### Search over pressure for a prescribed mean nearest-neighbour distance of GaInSeS (P-6m2)

We sought the pressure at which the mean nearest-neighbour distance of GaInSeS (P-6m2) reaches 2.4763 Å, within 0.0020 Å, using MACE-MPA-0+D3(BJ) calculations in MACE. Runs are available at 0, 2, 4 and 6 GPa and at no other settings.

We began at 0 GPa, which yields 2.5118 Å. The value obtained so far is too high. Since pressure usually brings the atoms closer together, the next run was made at 4 GPa, which gives 2.4767 Å. With the target of 2.4763 Å now matched within the tolerance, the search ends after two runs.